I looked for the pressure that gives Ba4NbInO8 (C2/m) a mean nearest-neighbour distance of 2.158 Å, allowing 0.003 Å either way. The calculations use r2SCAN in VASP. The available runs cover 0, 3, 6 and 12 GPa and nothing in between.

At 0 GPa the result is 2.223 Å. With the value too high, I used what is known from physics: pressure usually brings the atoms closer together. That pointed me to 3 GPa, and the run gave 2.203 Å. Drawing a straight line through the last two results puts the target at about 9.7 GPa. At 12 GPa, the nearest setting I can use, the result is 2.159 Å. This result meets the target within the tolerance, and three runs were enough.